# Strain along [100] under uniaxial stress as a means of setting the transverse strain of HfCd2Cu4SnS8 (Amm2)

Using UPET 0.3.1 and PET-MAD-S 1.6+D3(BJ), a series of runs was performed on HfCd2Cu4SnS8 (Amm2) to locate the strain along [100] under uniaxial stress at which its transverse strain equals −0.347 % within 0.060 %. Calculations are available only at -1.6, -0.8, +0.8 and +1.6 %.

Starting at −0.8 %, the calculation returns 0.290 %. So far the value is too high. It is known that a crystal that is stretched in one direction usually shrinks across it. The search therefore continues with +0.8 %, and the result is −0.326 %. As this lies within the tolerance around the target value, −0.347 %, the search stops here after two runs.